The task is to find the biaxial strain in the (001) plane at which Mg3BN3 (P4/mmm) has a band gap of 0.239 eV, to within 0.020 eV. The calculations use PBEsol in VASP. For this question, results exist at -2, -1, 0 and +2 % only.

The search starts at −2 %, and the value there is 0.344 eV. The search began at one boundary of the settings, where the value proved too high. Moving to the only side left, it tries 0 % and finds 0.149 eV. The last two results, joined by a straight line, reach the target at about −0.9 %. Taking the nearest available setting, −1 %, gives 0.245 eV. This is close enough to 0.239 eV to stop, after three runs in total.